The question addressed here is which of 13 crystals that contain selenium reaches an effective hole mass of 0.90 mₑ, allowing a deviation of 0.03 mₑ. Candidates were calculated singly with PBE+rVV10L in VASP 6.6.1. Before these calculations, all structures were relaxed with PBE+D3(BJ).

Values of the band gap from earlier calculations are available for all candidates and are shown in the table.

```
candidate      structure  band gap (eV)
AlAsSe2S2            P-4            1.1
Se5S                  C2            0.7
Bi3SbTe3Se3           Pm            0.3
MoSe2           P6_3/mmc            0.7
AlPSe2S2             P-4            1.6
Ga4TeSe3            P3m1            0.4
SnSeS                 Cm            0.7
Al3GaIn4Se4S4         Pm            1.0
Al2AsPSe4S4           P2            1.3
AlGa3In4Se4S4         Pm            0.7
Se5O                  C2            0.6
Sc3SbTe3Se3           Pm            0.7
As2Se3              C2/m            0.5
```

Among crystals that contain selenium, a larger band gap has in earlier results mostly gone together with a larger effective hole mass, and the search makes use of this.

The value obtained for Bi3SbTe3Se3, the starting candidate, is 0.10 mₑ. The value lies below the target. Al2AsPSe4S4, whose band gap is larger at 1.3 eV, is therefore calculated next and gives 0.88 mₑ. Since the value is within the tolerance, this crystal is identified as the one sought, and no further candidates need to be examined.